The task is to find, among 9 crystals that contain caesium, one with a band gap of 2.59 eV, to within 0.07 eV. Each candidate is calculated separately with optB88-vdW in VASP. All structures were first relaxed with r2SCAN. Only then were the listed properties calculated, with a different method. The table below lists each candidate with its mean atomic mass, which is known in advance.

| candidate | structure | mean atomic mass (u) |
|---|---|---|
| Cs2SnCl6 | Fm-3m | 66 |
| CsRbIn2Cl6 | F-43m | 66 |
| Cs2GePbO4 | C2 | 76 |
| CsSnBr3 | cubic perovskite | 98 |
| CsRbTl2Cl6 | F-43m | 84 |
| CsPbBr3 | cubic perovskite | 116 |
| Cs2GeF6 | Fm-3m | 50 |
| CsRbAl2Cl6 | F-43m | 49 |
| Cs2SnPbBr6 | P4/mmm | 107 |

Earlier data on crystals that contain caesium show a tendency that helps here. Those with a higher mean atomic mass mostly have a smaller band gap, and the next candidate is chosen accordingly.

The search starts with CsSnBr3, which gives 0.57 eV. Since the result lies below the target, we turn to a crystal with a lower mean atomic mass. This is Cs2SnCl6, at 66 u, and it gives 2.59 eV. This is close enough to 2.59 eV, so this crystal is the answer to the search.